This section determines the biaxial strain in the (110) plane at which Ba2ZrPbO6 (P4/mmm) has a volume per atom of 15.782 Å³, within 0.020 Å³, using PBE in VASP 6.6.1. Calculations can only be run at -1, -0.5, 0, +0.5 and +1 %.

At 0 %, the first run gives 15.665 Å³. Because stretching a crystal usually gives it more volume, a value that is too low calls for a move toward +0.5 %. The run there gives 15.775 Å³. With this, the search is complete after two runs.